For Ba2ZrTiO6 (Pmm2), the question is which strain along [100] under uniaxial stress yields a transverse strain of 0.44 %, within 0.04 %. The answer is sought through PBEsol calculations performed with VASP 6.6.1. Calculations are available only at the following settings: -1.6, -0.8, +0.8 and +1.6 %.

The search begins at +0.8 %, which gives -0.19 %. At this stage the result is too low. It is known that a crystal that is stretched in one direction usually shrinks across it. The search therefore moves to -1.6 %, where the value is 0.42 %. The target is thereby reached within the tolerance, which ends the search after a total of two runs.